Here we search for one setting. What share of Te replaced by Se brings the lattice parameter b of NbBiTe4 (Pmn2_1) to 7.53 Å? We accept any result within 0.03 Å. The runs use GPAW with PBE+D3(BJ). Keep in mind that we cannot pick any setting we like. Runs exist for 0, 25, 62.5, 87.5 and 100 % and nothing else.

Our starting point is 87.5 %. There the value is 7.06 Å.

We are too low, and one point says nothing about the slope. Next we run at 25 %, and get 7.42 Å.

From a straight line through the last two results, we expect the target near 6 %. The nearest setting on offer is 0 %. There we get 7.51 Å.

That meets the tolerance. No further runs are needed.